# Searching among crystals of space group R3m for a wanted minimum direct gap

We search among 13 crystals of space group R3m for one whose minimum direct gap equals 1.6 eV to within 0.2 eV. Each candidate is calculated in turn, using HSE06 in the unnamed plane-wave code. Before these calculations, the crystal structures had been relaxed with a different method, namely r2SCAN.

The following table gives the known mean atomic mass of each candidate.

```
candidate    mean atomic mass (u)
Sc3GaInN5                   38.94
Lu2O3                       79.59
Zn5Te4Se                    91.63
GeC                         42.32
Ga7Sb2As2P3                 69.60
Al5Sb4As                    69.69
Ga2In3As3P2                 77.06
AlBN2                       16.45
Cd5Se4S                     91.00
AlGa2In2Sb5                100.49
In7As5P2                    88.59
LiCSN                       16.25
ScBN2                       20.95
```

The choice of candidates is guided by what earlier results show for crystals of space group R3m, namely that those with a higher mean atomic mass mostly have a smaller minimum direct gap.

We start with GeC, for which the calculation gives 4.3 eV. Being above the target, the result points toward a higher mean atomic mass, so we calculate Lu2O3 (79.59 u) and find 4.4 eV. With Lu2O3, the value moved away from the target rather than toward it. This shows that the mean atomic mass is not the only factor, and the search goes on. Because the last value is too high, the next candidate should have a higher mean atomic mass. AlGa2In2Sb5, at 100.49 u, is chosen and yields 0.3 eV. If the last two results are joined by a straight line, the target falls at a mean atomic mass of about 93.86 u. The nearest candidate still available is Zn5Te4Se, at 91.63 u, with a result of 1.7 eV. With that, the search is over, since this crystal matches the target within the tolerance after four runs.